We want the pressure at which AlIn2Sb2As (Imm2) has a lattice parameter b of 13.2658 Å, give or take 0.0200 Å. To find it we run PET-OMAD-S calculations with UPET. Keep in mind, though, that runs are possible at 0, 1.5, 3 and 4.5 GPa and nowhere in between.

First we try 4.5 GPa. That gives 12.9527 Å. What we have so far is too low. Physics helps here: pressure usually shortens the lattice parameters. Following that, the next setting is 1.5 GPa, and it gives 13.1557 Å.

A straight line through the last two runs reaches the target at about −0.1 GPa. The nearest setting we can use is 0 GPa, and it gives 13.2773 Å. That is close enough, and with three runs made the search is finished.